# Looking through crystals of 5 elements for a given mean nearest-neighbour distance

Among 12 crystals of 5 elements, which one reaches a mean nearest-neighbour distance of 2.56 Å within 0.05 Å? The mean nearest-neighbour distance is calculated for a single candidate at a time, using r2SCAN+D3(BJ) in the unnamed code. For every candidate we already know the mean atomic mass, given in the following table.

```
candidate            mean atomic mass (u)
Zn2Hg2TeSe2S (R3m)                  106.2
Hf2WMoSe3S5 (Pm)                     86.2
H2C9S2I2N2 (P-1)                     26.8
H2SeC10O2F4 (P-1)                    16.3
WMo2Te2Se2S2 (P3m1)                  94.8
H2C10SO2F4 (P-1)                     13.8
H2C8SNF3 (P-1)                       13.4
CuH12C4N20F2 (P4nc)                  11.3
GaAg2BSe3S (P1)                      70.7
PH2C8OF3 (P-1)                       13.5
ZnGaIn3CdO8 (R3m)                    51.4
Nb2WMoSe4S4 (Pm)                     75.8
```

To choose the next candidate, we rely on a trend seen in earlier results for crystals of 5 elements: a higher mean atomic mass mostly comes with a larger mean nearest-neighbour distance. Our first choice is Nb2WMoSe4S4. Its mean nearest-neighbour distance is 2.46 Å. The result is below the target, so we pick a crystal with a higher mean atomic mass. Hf2WMoSe3S5, at 86.2 u, gives 2.48 Å. That is too low, so next comes a crystal with a higher mean atomic mass: WMo2Te2Se2S2, whose mean atomic mass is 94.8 u. It gives 2.55 Å. Its value matches the target of 2.56 Å within the tolerance, so this is the crystal the search was meant to find.